This memo records a search among 10 films that contain tungsten for a surface energy of 2.302 J/m² within 0.100 J/m², calculating one candidate at a time with PET-OMAD-S in UPET.

Mean nearest-neighbour distance for each candidate, from earlier calculations:

\begin{tabular}{lrrr}
\hline
candidate & crystal structure & film & mean nearest-neighbour distance (Å) \\
\hline
Zr3Ru2WSi3(010) & Amm2 & 17.8 Å & 2.56 \\
TiW7(010) & Cmmm & 4.5 Å & 2.60 \\
TiW(010) & Cmmm & 9.1 Å & 2.66 \\
WMo6(110) & C2/m & 8.6 Å & 2.59 \\
TiWAsP(010) & Imm2 & 6.6 Å & 2.44 \\
CaWO4(001) & I4\_1/a & 5.8 Å & 1.87 \\
Rb2WCl6(111) & Fm-3m & 5.7 Å & 2.58 \\
WMoN2(10-10) & P-3m1 & 9.8 Å & 2.12 \\
WMo3N2(100) & Imm2 & 6.3 Å & 2.06 \\
WMoSi4(010) & Cmmm & 11.7 Å & 2.55 \\
\hline
\end{tabular}

Among films that contain tungsten, mean nearest-neighbour distance and surface energy mostly rise together in earlier results: a larger mean nearest-neighbour distance goes with a higher surface energy. The search uses this.

The first candidate is Zr3Ru2WSi3(010), with a surface energy of 2.526 J/m².

To bring the value down, a crystal with a smaller mean nearest-neighbour distance is taken: TiWAsP(010), at 2.44 Å. Its result is 2.320 J/m².

This crystal satisfies the requirement, so no further candidates are checked. Total: two runs.